Screening crystals of space group R-3m for a target maximum zone-centre phonon frequency without LO shift

Target: a maximum zone-centre phonon frequency without LO shift of 260 cm⁻¹, within 20 cm⁻¹, among 10 crystals of space group R-3m. Each candidate is calculated separately with PET-OMat-S in UPET. The table lists the bulk modulus of each candidate, known from previous calculations.

```
candidate  bulk modulus (GPa)
ZnSiN2                 220.68
LiScTe2                 34.97
Sn6SbAs3                34.01
Zr4TiN5                239.94
LuNbC2                 207.97
SiGe5N8                214.21
ZrFe6Ge4               133.93
MnFe4Ni2               149.61
TaCr4C5                227.09
NbNiSi4                138.74
```

The choice leans on earlier results for crystals of space group R-3m, where a higher bulk modulus has mostly meant a higher maximum zone-centre phonon frequency without LO shift.

I started with Sn6SbAs3, which gives a maximum zone-centre phonon frequency without LO shift of 118 cm⁻¹. The result is below the target, so the next candidate should have a higher bulk modulus. ZrFe6Ge4 has 133.93 GPa and comes out at 310 cm⁻¹. The result is above the target, so the next candidate should have a lower bulk modulus. LiScTe2 has 34.97 GPa and comes out at 258 cm⁻¹. That is the one. Finished after three runs.